Searching crystals of space group P4mm for a target volume per atom

Which of 14 crystals of space group P4mm has a volume per atom of 12.2 Å³, within 0.2 Å³? The volume per atom is calculated with LDA in SIESTA 5.4.2 for one candidate at a time.

The following table gives the known mean atomic mass of every candidate.

| candidate | mean atomic mass (u) |
|---|---|
| Zn3Ag3Au2 | 114.2 |
| Sc2CuAg | 65.3 |
| Cr2Cu6BrClO8 | 40.5 |
| AgNbO3 | 49.8 |
| BaSrZrNbO6 | 50.5 |
| Ca2GeSnF8 | 35.3 |
| TiTaV2Ge2 | 79.3 |
| BaSrPb2O6 | 73.5 |
| SrZrO3 | 45.4 |
| SnPb3O4 | 100.5 |
| ScNbMnCo | 62.9 |
| AgAu3PtIr | 181.0 |
| NaNbO3 | 32.8 |
| TiSnPb2O6 | 67.7 |

The choice of candidates is guided by earlier results for crystals of space group P4mm, in which a higher mean atomic mass mostly coincides with a larger volume per atom. For TiSnPb2O6, the first candidate, the calculation gives 12.8 Å³. This result is too high, so the next candidate has a lower mean atomic mass: AgNbO3, with 49.8 u. It gives 12.1 Å³. The crystal therefore meets the requirement, and no further candidate is examined.